The question: at which biaxial strain in the (0001) plane does the strain normal to the plane of Si2Ge5Sn (R3m) reach -0.604 %, within 0.060 %? Calculations with PBE in VASP answer it. Runs are available only at -1.5, -0.75, +0.75 and +1.5 %.

The search starts at -1.5 %, which gives 0.670 %. At this point the value is too high. A known fact helps here: a crystal that is stretched in a plane usually gets thinner across it. It points the search toward +0.75 %. The value for +0.75 % is -0.320 %. The last two runs define a straight line. That line hits the target at roughly +1.40 %. The run at +1.5 %, the nearest setting, gives -0.599 %. That result is close enough to the target of -0.604 %. The search stops here.